For Co2NiSn2S2 (C2/m), we search for the biaxial strain in the (001) plane at which the mean nearest-neighbour distance equals 2.329 Å within 0.001 Å. All runs use PBE in GPAW. Only -2.25, -1.5, -0.75 and 0 % are available as settings for the runs.

A first run at -1.5 % returns 2.314 Å. We know that stretching a crystal usually moves its atoms apart. With the current value too low, this points to 0 %, which yields 2.329 Å. We accept this result, since it falls within the tolerance around the target 2.329 Å. The search ends after two runs.